To locate the biaxial strain in the (0001) plane at which Ga2TeSe (R3m) attains a mean nearest-neighbour distance of 2.4854 Å within 0.0007 Å, we performed MACE-MPA-0+D3(BJ) calculations in MACE 0.3.16 at several settings. Within the present set of calculations, the setting can take only the values -2.25, -1.5, -0.75 and 0 %, and values in between are not accessible.

The first run, at 0 %, gives 2.4986 Å.

As the current result is too high and stretching a crystal usually moves its atoms apart, the search continues on the side this indicates, with -1.5 %. That run gives 2.4894 Å.

From a straight line through the last two points, the target should lie at about -2.15 %. The closest setting that can be used is -2.25 %, which yields 2.4853 Å.

Since this falls inside the tolerance, the search ends, after three runs in total.